For Al2Cu (I4/mcm), the share of Cu replaced by Ta is varied until the calculated lattice parameter c equals 5.18 Å within 0.01 Å. All runs use MACE-MPA-0 in MACE 0.3.16. Calculations are available only at the following settings: 0, 6.25, 12.5 and 25 %.

The starting point is 0 %. The result there is 4.91 Å.

The first run, at the extreme setting, fell short of the target. The search is thus confined to one side, and the next run, at 6.25 %, gives 4.96 Å.

The last step went in the right direction but not far enough. The next run, at 12.5 %, gives 5.02 Å.

A linear estimate from the last two runs places the target near 29.2 %. The run is therefore made at 25 %, the closest available setting, and gives 5.18 Å.

This is within the tolerance of the target, and the search ends.